Which strain along [110] under uniaxial stress gives MgAuPd2 (P4_2/mmc) a volume per atom of 16.02 Å³, to within 0.01 Å³? Runs with r2SCAN in VASP 6.6.1 settle the question. Only the settings 0, +0.5, +1 and +1.5 % are available for runs.

The first run, at 0 %, gives 15.93 Å³. So far the result is too low. We know that stretching a crystal usually gives it more volume. This tells us which side to search, and the next run uses +1 %, which gives 15.99 Å³. A straight line through the two latest points meets the target at roughly +1.50 %. At +1.5 %, the nearest setting, the result is 16.02 Å³. The value is within the tolerance, and the search ends after three runs.